Here 15 crystals with the cubic perovskite structure that contain fluorine are screened for an elastic constant C44 of 31 GPa, with a tolerance of 2 GPa, by calculating one candidate after the other with PBEsol in VASP.

Here are the values of formation energy for the candidates, all from earlier calculations:

| candidate | formation energy (eV/atom) |
|---|---|
| CsSrF3 | −3.4270 |
| CsCaF3 | −3.4960 |
| CsPbF3 | −2.5078 |
| LiMgF3 | −3.1220 |
| KCdF3 | −2.4039 |
| NaZnF3 | −2.4364 |
| CsMgF3 | −3.2309 |
| NaMgF3 | −3.2185 |
| KPtF3 | −1.5459 |
| CsCdF3 | −2.4558 |
| KMgF3 | −3.3206 |
| KZnF3 | −2.5632 |
| RbCdF3 | −2.4315 |
| CsMoF3 | −1.7939 |
| RbMgF3 | −3.2932 |

The choice of candidates is guided by earlier results for crystals with the cubic perovskite structure that contain fluorine, in which a higher formation energy has mostly gone together with a lower elastic constant C44.

The search begins with KMgF3, for which the elastic constant C44 is 46 GPa.

As the result lies above the target, the search continues with KZnF3, where the formation energy is higher at −2.5632 eV/atom, and obtains 33 GPa.

Since this meets the target value 31 GPa, the search is finished.